I looked for a crystal among 12 crystals that contain phosphorus with a density of 3.397 g/cm³, within 0.060 g/cm³, calculating the density for one candidate at a time with PBE in Quantum ESPRESSO 7.5. Each candidate's mean atomic mass is known in advance, as shown in the table below.

| candidate | mean atomic mass (u) |
|---|---|
| GaInSbP (P3m1) | 84.3 |
| AlBSbP (Pmm2) | 47.6 |
| GaIn2P3 (I-4m2) | 65.4 |
| MnAuP (P-62m) | 94.3 |
| Al2Ga3As3P2 (R3m) | 55.0 |
| Al2PN (R-3m) | 24.7 |
| In4P3N (P-43m) | 70.8 |
| Al2PN (R3m) | 24.7 |
| Al2Sb4As3P3 (P3m1) | 71.6 |
| Al2GaInP4 (P-42m) | 45.3 |
| AlIn2P3 (P3m1) | 58.3 |
| AlGaSbP (Pmm2) | 62.4 |

In earlier results for crystals that contain phosphorus, the ones whose mean atomic mass is higher mostly have a density that is higher. This trend, which I apply only within crystals that contain phosphorus, guided the choice. Starting with Al2Sb4As3P3, I obtain 3.790 g/cm³. Because this is too high, I picked GaIn2P3 next, with a lower mean atomic mass (65.4 u). The calculation yields 4.443 g/cm³. Against the rule of thumb, GaIn2P3 moved the result away from the target. The mean atomic mass evidently does not determine the outcome alone, and the search continued. Since the result exceeds the target, the next candidate has a lower mean atomic mass. I took AlBSbP (47.6 u) and obtained 4.097 g/cm³. The value is above the target. Moving to a lower mean atomic mass, I calculated Al2GaInP4, whose mean atomic mass is 45.3 u, and found 3.396 g/cm³. The search therefore ends here, with this crystal as the one sought.